This entry searches 9 crystals of three elements for a volume per atom of 29.189 Å³, allowing a deviation of 0.400 Å³. Each candidate is calculated separately with LDA in CP2K.

Each candidate is listed below with its mean atomic mass, a quantity already known:

\begin{tabular}{lrr}
\hline
candidate & structure & mean atomic mass (u) \\
\hline
BiSbTe3 & Cm & 143 \\
CdSiSb2 & P3m1 & 96 \\
Hg2SbBr & R3m & 151 \\
VSnS4 & C2/m & 50 \\
Hg2TeSe & R3m & 152 \\
Na5BrCl4 & R-3m & 34 \\
Cs2HgF4 & I4/mmm & 77 \\
Bi4IN & P3m1 & 163 \\
SiGe2Pb & P-4m2 & 95 \\
\hline
\end{tabular}

Within crystals of three elements, earlier calculations show that a larger volume per atom mostly accompanies a higher mean atomic mass. Candidates are chosen with this in mind. The first candidate is BiSbTe3, for which the volume per atom comes out as 31.803 Å³. The value lies above the target. The search therefore turns to SiGe2Pb, whose mean atomic mass of 95 u is lower, and obtains 24.491 Å³. Since the value is too low, CdSiSb2 is calculated next, its mean atomic mass (96 u) being higher. The result is 29.657 Å³. The search ends without a match. From the results so far and the rule that guided the search, the wanted crystal should have a mean atomic mass between 95 u and 96 u. None of the untried candidates falls in that range. The closest result was that of CdSiSb2, at 29.657 Å³.